**Choosing the share of N replaced by Se that gives MgSiN2 (Pna2_1) a wanted maximum gap near the Fermi level**

We look for the share of N replaced by Se at which MgSiN2 (Pna2_1) has a maximum gap near the Fermi level of 5.67 eV. A deviation of up to 0.20 eV is accepted. The calculations use HSE06 in the unnamed plane-wave code. We can run calculations at the following settings only: 0, 3.12, 6.25 and 12.5 %.

The first run is at 3.12 %. It gives 2.96 eV. This value is too low. One run does not show which way to go. A second run is therefore made at 12.5 %. It gives 2.06 eV. The value moved away from the target. We therefore try 0 %, in the opposite direction. This gives 5.55 eV. That meets the target of 5.67 eV. No further runs are needed.